The question here is which of 16 crystals of the Cu3Au type has a Young's modulus of 90 GPa to within 7 GPa. We calculate the Young's modulus candidate by candidate with EAM, using LAMMPS.

Earlier calculations give the volume per atom for every candidate, as summarised in the following table.

| candidate | volume per atom (Å³) |
|---|---|
| Ag3Pb | 20.31 |
| NiAg3 | 15.86 |
| CoPd3 | 13.96 |
| Ag3Pd | 16.34 |
| NiAu3 | 15.59 |
| Ni3Pd | 12.02 |
| AgAu3 | 16.80 |
| MgAu3 | 17.60 |
| AlCo3 | 9.80 |
| NiCu3 | 11.61 |
| FePt3 | 13.92 |
| Al3Pb | 21.54 |
| FePd3 | 14.03 |
| MgZr3 | 22.52 |
| Fe3Pt | 11.93 |
| NiPd3 | 14.00 |

We are guided by earlier results for crystals of the Cu3Au type, in which a larger volume per atom mostly came with a lower Young's modulus.

Calculating FePd3 first, we find a Young's modulus of 160 GPa.

The value lies above the target, so we move to MgAu3, whose larger volume per atom of 17.60 Å³ should help. It gives 77 GPa.

Drawing a straight line through the last two points, we expect the target at a volume per atom of roughly 17.04 Å³. AgAu3, at 16.80 Å³, is the nearest of those remaining and gives 90 GPa.

That result lies within the tolerance, which makes this crystal the one sought. The search took three runs in total.